The biaxial strain in the (001) plane at which the minimum direct gap of Ge2CO2 (I-4m2) reaches 1.552 eV, within 0.008 eV, is sought by calculations with PBE+D3(BJ) in VASP. Calculations are available for -3, -2, -1 and 0 % only.

Starting at 0 %, a value of 1.425 eV is obtained. The first run was made at the extreme setting and gave a value that is too low, so only settings on one side remain. The next run, at -2 %, gives 1.546 eV. This is within the tolerance, and the search is ended.